**A wanted minimum direct gap for K3SiF7 (P4/mbm): finding the right biaxial strain in the (001) plane**

In this example, the biaxial strain in the (001) plane is sought at which the minimum direct gap of K3SiF7 (P4/mbm) reaches 6.211 eV, within 0.006 eV. The question is answered by calculations with PBEsol in GPAW 26.7.0. For this question, the settings at which runs can be carried out are -2.25, -1.5, -0.75 and 0 %, and no others.

The first run is made at 0 %, and a value of 6.133 eV is obtained.

The first run was made at an end of the range, and the value obtained was too low. Only the settings on one side therefore remain, so −0.75 % is tried next. It gives 6.173 eV.

The next setting is found with a straight line through the last two runs, which meets the target at about −1.46 %. At −1.5 %, the nearest setting available, a value of 6.212 eV is obtained.

The required accuracy has been reached, and the search is finished with three runs.